This search concerned the biaxial strain in the (10-10) plane needed for GaInN2 (P3m1) to reach a density of 6.172 g/cm³, within 0.010 g/cm³. The density was calculated with PET-OMat-S, using UPET. Only the settings -1, 0, +1 and +2 % were available for the runs.

The first value obtained, at 0 %, was 6.346 g/cm³. Because stretching a crystal usually lowers its density, and the value obtained so far was too high, the appropriate next setting was +2 %. It gave 6.178 g/cm³. The search was therefore finished, having reached 6.172 g/cm³ within the tolerance.